This search goes through 13 crystals of three elements, one at a time, until one shows a mean nearest-neighbour distance of 1.877 Å within 0.040 Å. Method: PBE in ABINIT.

The mean atomic mass is already known for every candidate and is listed below.

```
candidate,mean atomic mass (u)
Al3SbAs2 (P3m1),59
TaCu2Ir (P4/mmm),125
KNO3 (R3m),20
ZnCo3C (Pm-3m),51
In4SbP3 (Amm2),84
Cd2TeS (R3m),96
HfPtSn (half-Heusler),164
In2TeS2 (Imm2),84
AlIn3N4 (Cm),53
SrIF (P4/nmm),78
LiAsO3 (R-3),26
Al5AgS8 (F-43m),36
Ca3PN (Pm-3m),33
```

The choice follows earlier results for crystals of three elements: those with a higher mean atomic mass mostly have a larger mean nearest-neighbour distance as well.

Starting with SrIF: 2.832 Å. Since the value is too high, KNO3 is tried next for its lower mean atomic mass of 20 u. It gives 1.584 Å. Following a straight line through the last two results, a mean atomic mass of about 34 u should fit. Ca3PN, with 33 u, is the nearest remaining and gives 2.553 Å. The last two results give a linear estimate of about 24 u for the mean atomic mass. Among the remaining crystals LiAsO3 is closest, at 26 u. It gives 1.881 Å. That matches the target of 1.877 Å within the tolerance. Search done after four runs.